### Finding among sheets that contain tin a crystal with a given minimum direct gap

Which of 12 sheets that contain tin has a minimum direct gap of 2.142 eV, within 0.070 eV? The minimum direct gap is calculated for one candidate at a time with rev-vdW-DF2 in VASP 6.6.1.

Before the search begins, the mean nearest-neighbour distance of each candidate is taken from earlier calculations and listed in the table that follows.

```
candidate                  form  mean nearest-neighbour distance (Å)
ZnSnS2             single layer                                 2.44
GeSnSeS                3 layers                                 2.57
CdSn5O6                2 layers                                 2.19
PtSnSe4                3 layers                                 2.57
W2SnSe2S4              2 layers                                 2.47
SnSb2Te4   parallel, Te over Sb                                 3.08
PtSnS4                 2 layers                                 2.44
SnSeS                  5 layers                                 2.65
GeSn2Se6           single layer                                 2.65
SnF4                   3 layers                                 1.97
GeSnTeS                2 layers                                 2.66
V2Sn3O8                2 layers                                 1.83
```

Earlier results for sheets that contain tin show that those with a larger mean nearest-neighbour distance mostly have a smaller minimum direct gap. The next candidate is chosen with this in mind.

For the first candidate, GeSnTeS, the calculation gives 0.262 eV. Since the value is too low, a candidate with a smaller mean nearest-neighbour distance is chosen next. This is V2Sn3O8, whose mean nearest-neighbour distance is 1.83 Å, and its result is 2.100 eV. That meets the target of 2.142 eV within the tolerance, and the search stops after two runs.